Which of 17 crystals that contain tungsten has a mean nearest-neighbour distance of 2.635 Å, within 0.030 Å? To answer this, I calculated the mean nearest-neighbour distance of one candidate after another with r2SCAN in VASP 6.6.1.

I used the already known mean atomic masses of the candidates, collected in the following table.

| candidate | mean atomic mass (u) |
|---|---|
| HfWTe2Se2 (P2/m) | 129.2 |
| Ni8W (I4/mmm) | 72.6 |
| TiWSi (P3m1) | 86.6 |
| ZrWO5 (I4mm) | 50.7 |
| TaNbW2O8 (Cmm2) | 64.1 |
| W2C (Pbcn) | 126.6 |
| IrWO4 (I4_1md) | 73.3 |
| Hf3VWC5 (R3m) | 83.0 |
| Ta2W3C2N3 (Amm2) | 97.9 |
| AlWN2 (P3m1) | 59.7 |
| WMoO6 (C2/m) | 47.0 |
| AlWMo2 (P4_2/mmc) | 100.7 |
| NiRuWMo (Pmm2) | 109.9 |
| NbWPC (Pmma) | 79.9 |
| RuWSi2 (Heusler) | 85.3 |
| WSiC2 (P6_3mc) | 59.0 |
| W2Mo3 (Fmmm) | 131.1 |

I picked the next candidate using a trend seen in earlier results for crystals that contain tungsten, where those with a higher mean atomic mass mostly also have a larger mean nearest-neighbour distance. Starting with IrWO4, I obtain 1.962 Å. Since the result falls short of the target, the next candidate has a higher mean atomic mass. I took W2Mo3 (131.1 u) and obtained 2.735 Å. The last two results, joined by a straight line, point to a mean atomic mass of about 123.6 u. Among those left, W2C is closest, at 126.6 u. It yields 2.105 Å. The value is below the target. Moving to a higher mean atomic mass, I calculated HfWTe2Se2, whose mean atomic mass is 129.2 u, and found 2.655 Å. This crystal is therefore the one I was looking for.